# Matching a target lattice parameter c in NaSrP (P-62m) by varying the share of Sr replaced by Ba

For NaSrP (P-62m), the aim is a lattice parameter c of 4.7027 Å within 0.0100 Å. The share of Sr replaced by Ba is varied, and each setting is calculated with MACE-MPA-0 in MACE. The calculations are restricted to the following settings: 0, 33.3, 66.7 and 100 %.

A first calculation at 33.3 % gives a value of 4.5716 Å. That result is too low. To see which direction raises it, a second run is made at 0 %, giving 4.5078 Å. Since the step increased the distance to the target, the next setting is 66.7 %, on the other side. It gives 4.6355 Å.

Going further in the same direction, to 100 %, gives 4.7035 Å. The result is close enough to the target of 4.7027 Å, and the search stops after four runs. If the runs are interpolated, 4.7027 Å itself corresponds to roughly 99.6 %.